The aim is to find which of 14 crystals of space group P2/m has a volume per atom of 22.3 Å³, to within 0.6 Å³. The volume per atom is calculated with PBE+D3(BJ) in VASP, one candidate at a time. The mean atomic mass of each candidate is already known and is listed below.

| candidate | mean atomic mass (u) |
|---|---|
| MgPb3I8 | 138.43 |
| ZrHf2TiS8 | 62.71 |
| ScTaBi2Cl2 | 119.13 |
| AgSbH4O4 | 29.77 |
| TaBiS4 | 86.36 |
| VSn3Se2S6 | 63.11 |
| AgBiH4O4 | 38.49 |
| ZrTaTe2S2 | 98.58 |
| VSbTe2Se2 | 97.64 |
| HfPtTe4 | 147.33 |
| ZrHf2SnSe8 | 99.89 |
| AgAsH4O4 | 25.08 |
| ZrHfSe4 | 97.60 |
| TaSnS4 | 71.32 |

For crystals of space group P2/m, previous results indicate that the mean atomic mass and the volume per atom tend to rise together, a higher mean atomic mass mostly accompanying a larger volume per atom. The next candidate is chosen with this in mind.

First, AgAsH4O4 is calculated, giving a volume per atom of 10.0 Å³. The value is too low. A crystal with a higher mean atomic mass is taken next, ZrHfSe4 (97.60 u), and gives 24.3 Å³. A linear estimate from the last two results places the target at a mean atomic mass of about 87.46 u. The nearest remaining candidate is TaBiS4, at 86.36 u, which yields 22.6 Å³. This crystal matches the target within the tolerance and is the one sought.